Tuning the lattice parameter b of H8C14N (C2/c) by pressure

Which pressure brings the lattice parameter b of H8C14N (C2/c) to 23.4818 Å, within 0.0200 Å? rVV10 calculations in the unnamed code are made at several settings to find out. Runs are available only at 0, 1.5, 3, 4.5 and 6 GPa.

At 3 GPa, the first result is 23.6030 Å. It is known that pressure usually shortens the lattice parameters. The value so far being too high, 6 GPa was chosen next and gave 23.4127 Å. A linear estimate points to roughly 4.9 GPa, so the next run is at the nearest setting, 4.5 GPa. It gives 23.4943 Å. The value is close enough to the target, so no further run is needed. The search took three runs.